# Choosing the share of Si replaced by Al to tune the volume per atom of RuWSi (P-62m)

Question: which share of Si replaced by Al gives RuWSi (P-62m) a volume per atom of 14.2 Å³, to within 0.1 Å³? Runs with Quantum ESPRESSO at the PBE level settle it. We can run at 0, 33.3, 66.7 and 100 % and at no other setting.

At 33.3 %, the starting value is 14.6 Å³. The value is too high. With only one point, the direction is unclear, so we try 100 %, which gives 15.1 Å³. The step went astray. At 0 %, on the other side, the result is 14.2 Å³. This lies close enough to the target of 14.2 Å³, and the search is complete after three runs.